We want to find the biaxial strain in the plane normal to [001] at which TiO2 (rutile) has a width of the top valence band of 1.45 eV, give or take 0.01 eV. The runs use PBE in the unnamed code. We can run the calculation at 0, +0.6, +1.2, +1.8, +2.4 and +3 %, and at no other setting.

We start at 0 % and obtain 1.56 eV. Because the first run already sat at the end of the range and came out too high, every remaining setting lies on one side of it. We therefore continued with +1.2 % and obtained 1.48 eV. A straight line through the last two runs reaches the target at about +1.65 %. The nearest available setting is +1.8 %, which gives 1.45 eV. This is within the tolerance, so the search ends here.